The pressure is varied until the calculated volume per atom of AlIn2Sb2As (Imm2) comes within 0.100 Å³ of 28.362 Å³. All runs use r2SCAN in GPAW. Calculations can be carried out only at the following settings: 0, 1.5, 3 and 4.5 GPa.

A first calculation at 3 GPa gives a value of 28.994 Å³. At this stage the result was too high. It is known that pressure lowers the volume per atom. Accordingly, the search moved to 4.5 GPa, where the calculated value was 28.370 Å³. This result lies within the tolerance, and the search ended.